This part of the data set looks for a crystal among 10 crystals of space group Imm2 that contain nitrogen whose density is 7.095 g/cm³, to within 0.300 g/cm³. Candidates are calculated one after the other with MACE-MPA-0 in MACE. The known mean atomic masses of the candidates are given in the table that follows.

```
candidate   mean atomic mass (u)
ZrNbVN3                     46.2
TaCrN2                      65.2
Zr3MoN2                     66.3
Hf3MoN2                    109.9
Ti3Nb2C2N3                  39.5
YScBN3                      31.1
Hf2Ti2WN5                   70.7
Al3P2N                      26.2
Ti3MoN2                     44.6
CrW2CN2                     76.6
```

Among crystals of space group Imm2 that contain nitrogen, earlier results indicate that a higher mean atomic mass mostly goes with a higher density, so the search was steered by the mean atomic mass of each candidate.

The search begins with CrW2CN2, and the calculation gives 13.206 g/cm³. Being above the target, this calls for a lower mean atomic mass. The next candidate is therefore YScBN3, whose mean atomic mass of 31.1 u leads to 4.374 g/cm³. A linear estimate from the last two results suggests a mean atomic mass of about 45.1 u. Among the crystals not yet calculated, Ti3MoN2 is the closest, at 44.6 u, and its result is 5.903 g/cm³. From a straight line through the previous two points, the target should correspond to a mean atomic mass of about 55.1 u. The candidate nearest to this is ZrNbVN3, with 46.2 u, which gives 7.091 g/cm³. This crystal is the one that was looked for, and the search stopped here.